Locating the biaxial strain in the (110) plane at which Lu3InC (Pm-3m) attains a target volume per atom

Calculations with BLYP (SIESTA 5.4.2) are used to find the biaxial strain in the (110) plane that brings the volume per atom of Lu3InC (Pm-3m) to 22.8 Å³, within 0.1 Å³. Calculations are available only at the following settings: -0.8, 0, +0.8 and +1.6 %.

The first run, at 0 %, gives 22.5 Å³. The current value is too low. Since stretching a crystal usually gives it more volume, the next run uses +0.8 % and gives 22.8 Å³. This meets the target of 22.8 Å³ within tolerance, and the search stops.